Calculations with LDA in Quantum ESPRESSO 7.5 are used to identify which of 8 films with (010) faces has an electron affinity of 2.142 eV, within 0.200 eV. The candidates are treated one at a time. The table below gives, for each candidate, the mean nearest-neighbour distance from earlier calculations.

\begin{tabular}{lrrr}
\hline
candidate & crystal structure & film & mean nearest-neighbour distance (Å) \\
\hline
LaYSc2O6(010) & Cm & 6.8 Å & 2.028 \\
AlInCu2O4(010) & C2/m & 6.0 Å & 1.838 \\
HfO2(010) & P2\_1/c & 7.7 Å & 1.995 \\
V2O5(010) & Pmmn & 17.4 Å & 1.687 \\
Pb2SeS(010) & C2/m & 4.2 Å & 2.715 \\
TiSiO4(010) & Cmmm & 12.5 Å & 1.792 \\
Sc2TiSiO7(010) & Cm & 4.3 Å & 1.760 \\
TiO2(010) & Pnma & 5.5 Å & 1.796 \\
\hline
\end{tabular}

For films with (010) faces, earlier results indicate that the electron affinity is mostly smaller where the mean nearest-neighbour distance is larger. The choice of the next candidate follows this.

1. The search begins with V2O5(010), which gives 6.031 eV.
2. The result lies above the target. Moving to a larger mean nearest-neighbour distance, the next candidate is LaYSc2O6(010), at 2.028 Å, and it gives 2.017 eV.

The search is complete, since this crystal meets the target, 2.142 eV.